The aim was a lattice parameter a of 3.1779 Å for CaCuSO (Pmmm), to within 0.0200 Å, by adjusting the pressure. The calculations used MACE-MPA-0 in MACE 0.3.16. No settings other than 0, 5, 10, 15 and 20 GPa can be used for the runs.

At 10 GPa, the calculation gives 3.4110 Å. At this point the result is too high. It is known that pressure usually shortens the lattice parameters, so the search moves to 15 GPa. This gives 3.2955 Å. Drawing a straight line through the two most recent points puts the target near 20.1 GPa, so the next run is at 20 GPa, the closest setting available, and it yields 3.1871 Å. This meets the target within the tolerance. The search is complete after three runs.

All of the runs discussed so far are collected in the following table, in the sequence in which they were performed.

| pressure (GPa) | a (Å) |
|---|---|
| 10 | 3.4110 |
| 15 | 3.2955 |
| 20 | 3.1871 |